Which of 9 mercury-doped crystals has a substitution energy of 4.92 eV, to within 0.20 eV? To answer this, candidates are calculated one after another with PBE, using VASP 6.6.1. For each candidate, the distance to the site's neighbours has been determined in earlier calculations. These values are as follows.

| candidate | crystal structure | defect | mean distance to neighbours (Å) |
|---|---|---|---|
| Al2PN | P3m1 | Hg-doped, cell of 36 atoms | 2.4806 |
| Al3GaSb4 | R3m | Hg-doped, cell of 32 atoms | 2.7963 |
| MgCd3 | P6_3/mmc | Hg-doped, cell of 24 atoms | 3.1440 |
| In6SbP5 | Pm | Hg-doped, cell of 24 atoms | 2.5886 |
| Sc2AlGaIn2N6 | Pmm2 | Hg-doped, cell of 24 atoms | 2.4083 |
| AlGa2N3 | P3m1 | Hg-doped, cell of 24 atoms | 2.2224 |
| AlGaIn2O6 | R3 | Hg-doped, cell of 40 atoms | 2.3060 |
| Li2CdPb | Heusler | Hg-doped, cell of 32 atoms | 2.9329 |
| SrLi4S2Br2 | P4/mmm | Hg-doped, cell of 36 atoms | 2.7062 |

For mercury-doped crystals, a larger distance to the site's neighbours has mostly been accompanied by a lower substitution energy in earlier results. This relation is used to direct the search.

The search started from Hg-doped Al3GaSb4, for which the calculated substitution energy is 0.93 eV. The result lies below the target. Accordingly, Hg-doped Sc2AlGaIn2N6 was selected, whose distance to the site's neighbours of 2.4083 Å is smaller. Its calculation yielded 3.21 eV. The last result is too low, so a crystal with a smaller distance to the site's neighbours was taken next: Hg-doped AlGa2N3, with a distance to the site's neighbours of 2.2224 Å. It gave 4.98 eV. This identifies the crystal sought, and no further candidates need to be examined.